For Zr2HfTiO8 (C222) we set out to find the biaxial strain in the (010) plane at which its in-plane stress reaches -4.47 GPa, within 0.80 GPa, by calculation with PBEsol in VASP 6.6.1. Only the settings -3, -1.5, +1.5 and +3 % were available for runs, and no values between them have been computed.

A first run at +1.5 % yielded 4.00 GPa. The value obtained so far was too high, and since more stretching needs more tensile stress, the search moved to -3 %, which gave -8.00 GPa. A linear estimate from the latest two points places the target at roughly -1.7 %, and the run at the nearest setting, -1.5 %, returned -3.97 GPa. The result matches the target of -4.47 GPa within the tolerance, and with three runs made the search was finished.